**Crystals that contain sulfur: looking for a chosen density**

Using Stillinger-Weber in LAMMPS, we go through 10 crystals that contain sulfur one by one, looking for a density of 8.137 g/cm³ within 0.100 g/cm³. The table below lists the mean atomic mass of each candidate, which is already known.

```
candidate             mean atomic mass (u)
Zn3Hg3TeSe3S2 (P31m)                   102
Hg6Se5S (Cm)                           136
ZnCd2TeS2 (Cm)                          80
Zn8Cd2TeSe4S5 (Pm)                      68
Hg6Se5S (P3m1)                         136
Cd4Se3S (P3m1)                          90
Cd8Te6SeS (F-43m)                      111
Zn3CdSe2S2 (R3m)                        66
CdHgSeS (P222_1)                       106
Hg5TeSeS3 (Imm2)                       131
```

For crystals that contain sulfur, earlier calculations suggest that the mean atomic mass and the density tend to rise together: a higher mean atomic mass mostly means a higher density. That guides which candidate to try. We start with CdHgSeS, which gives a density of 6.667 g/cm³. Below the target. Hg6Se5S (Cm) has a higher mean atomic mass, 136 u, and gives 8.172 g/cm³. That matches the target of 8.137 g/cm³, and the search ends after two runs.